**Selecting crystals with the half-Heusler structure by minimum optical phonon frequency**

Among 13 crystals with the half-Heusler structure, the one sought has a minimum optical phonon frequency of 125.3 cm⁻¹, allowing 6.0 cm⁻¹. Its minimum optical phonon frequency is obtained candidate by candidate with LDA in ABINIT 10.8.3.

The table lists the candidates with their known mean atomic masses.

| candidate | mean atomic mass (u) |
|---|---|
| ZrCoP | 60.38 |
| MgAgBi | 113.72 |
| LiZnAs | 49.08 |
| LiCdBi | 109.44 |
| MgPdBi | 113.23 |
| CaAuAs | 103.99 |
| LiZnP | 34.43 |
| LiAgS | 48.96 |
| LiZnN | 28.78 |
| ZrCoAs | 75.03 |
| NbFeBi | 119.24 |
| CaAuSb | 119.60 |
| MgAgP | 54.38 |

Among crystals with the half-Heusler structure, a higher mean atomic mass has mostly gone with a lower minimum optical phonon frequency in earlier results, and the search uses this to choose. Starting with LiZnN gives 358.2 cm⁻¹. Since the result exceeds the target, CaAuSb follows, its mean atomic mass being higher at 119.60 u. The result is 112.3 cm⁻¹. The last two points, taken on a straight line, suggest a mean atomic mass of about 114.80 u. The best remaining match is MgAgBi, with 113.72 u, and its result is 124.0 cm⁻¹. With this result, the crystal sought has been found, and the search stops after three runs.